At which strain along [001] under uniaxial stress does the band gap of BaLiGaP2 (I-4m2) reach 0.40 eV, within 0.02 eV? We answer this with PBEsol calculations in VASP. Runs can be performed at -2, -1, 0, +1 and +2 %, but not at any intermediate setting.

At 0 %, the first result is 0.35 eV.

This is too low, and one run does not show which way to go, so we try -2 %, which gives 0.17 eV.

A straight line through the last two runs reaches the target at about +0.6 %. The nearest available setting, +1 %, gives 0.44 eV.

The target of 0.40 eV lies between the results for 0 % and +1 %, which are neighbouring settings, but neither is within the tolerance. The closest is +1 %, with 0.44 eV. A straight line between the two results reaches the target at about +0.6 %.